### Identifying a crystal with a specified volume per atom among crystals of space group Amm2

We looked for a volume per atom of 19.610 Å³, within 0.700 Å³, among 15 crystals of space group Amm2. One candidate at a time was calculated with MACE-MPA-0 in MACE.

The mean atomic mass of each candidate is already known and is listed below.

| candidate | mean atomic mass (u) |
|---|---|
| TiPbSe3 | 98.4 |
| CsCN | 53.0 |
| Ti2TaPd3Si3 | 75.6 |
| Ca2NbBiO6 | 47.8 |
| Zr3Ta3Mo2Si4 | 93.4 |
| AlGaIn6S8 | 65.1 |
| TiPbS3 | 70.2 |
| Ca3LaTaAl3O12 | 35.7 |
| Ti2Co3Si3Ge | 47.7 |
| Cs2Y2Hg2SeS5 | 90.3 |
| MgZnCd2S2O2 | 51.3 |
| SrTiO3 | 36.7 |
| GaInTeSe | 97.8 |
| MnAl2Re3 | 111.3 |
| CoAgC2 | 47.7 |

In earlier results for crystals of space group Amm2, crystals whose mean atomic mass is higher mostly have a larger volume per atom. We rely on this trend when selecting candidates.

We started with TiPbS3, which gave 23.234 Å³. Since the value was above the target, we chose a crystal with a lower mean atomic mass. The choice was CsCN, at 53.0 u, which gave 26.815 Å³. The value for CsCN moved away from the target, which the rule of thumb did not predict. Other factors besides the mean atomic mass are involved. With the result above the target, we turned to Ca3LaTaAl3O12, whose mean atomic mass of 35.7 u is lower. It yielded 11.417 Å³. The value was too low. The next candidate, MgZnCd2S2O2, has a higher mean atomic mass of 51.3 u, and it gave 19.692 Å³. It is therefore the crystal that was looked for. The search required four runs.